### Worked example: choosing among crystals that contain calcium by formation energy

Which of 11 crystals that contain calcium has a formation energy of -0.88 eV/atom, to within 0.10 eV/atom? We calculate the formation energy for one candidate at a time, using PBEsol in ABINIT 10.8.3.

Earlier calculations give the volume per atom of each candidate, as listed in the table below.

| candidate | structure | volume per atom (Å³) |
|---|---|---|
| CaSi2 | P6/mmm | 19.738 |
| CaS | rock salt | 22.352 |
| CaPt2 | cubic Laves | 18.286 |
| Ca2MgO3 | Immm | 12.198 |
| Ca2MgS3 | Immm | 20.731 |
| CaTiO3 | cubic perovskite | 11.309 |
| SrCaTi2O6 | I-42m | 11.378 |
| BaCaW2O8 | I-4 | 14.669 |
| CaPd2 | cubic Laves | 18.334 |
| CaSi2 | I4_1/amd | 19.984 |
| CaPbF4 | R-3m | 15.191 |

Among crystals that contain calcium, earlier results show that a larger volume per atom mostly goes with a higher formation energy. This trend helps us decide which candidate to try next.

Beginning with CaSi2 (P6/mmm), we find -0.37 eV/atom.

This is too high, so we turn to a crystal with a smaller volume per atom: CaPt2, whose volume per atom is 18.286 Å³. It gives -0.92 eV/atom.

This crystal is therefore the one we were looking for.